The task was to find the biaxial strain in the (0001) plane that brought the band gap of InAgBr2 (P-3m1) to 1.649 eV, within 0.007 eV. Calculations were done with r2SCAN in VASP. Before these calculations, the crystal structures were relaxed with PBE. Runs were possible only at 0, +1.5, +3 and +4.5 %.

At 0 %, the first result was 1.786 eV. With the first run at one end of the range and its value too high, the remaining settings all lay on one side. We ran +3 % next and obtained 1.690 eV. A straight line through the last two runs reached the target at about +4.3 %. The nearest available setting was +4.5 %, which gave 1.646 eV. It was within the tolerance, so the search stopped there.

For reference, the table gives every run in the order it was made.

| strain (%) | band gap (eV) |
|---|---|
| 0 | 1.786 |
| 3 | 1.690 |
| 4.5 | 1.646 |